Search over thickness of a film with (11-20) faces for a prescribed surface energy of NbSiC2 (P3m1)

Calculations with PBE in Quantum ESPRESSO 7.5 are carried out at several settings of thickness of a film with (11-20) faces in order to determine where the surface energy of NbSiC2 (P3m1) reaches 1.778 J/m², within 0.004 J/m². The set of admissible settings is restricted to 4.8, 6.4, 8 and 9.7 Å.

The search begins at 9.7 Å, where the result is 1.698 J/m².

At the extreme setting used first, the computed value is too low. The remaining settings lie on a single side, and 8 Å is taken next. It gives 1.708 J/m².

The last step went in the right direction but not far enough, so the next run is made further on, at 6.4 Å. It gives 1.726 J/m².

The change was in the correct direction but insufficient. Continuing to 4.8 Å gives 1.778 J/m².

As this lies within the tolerance, the search terminates here.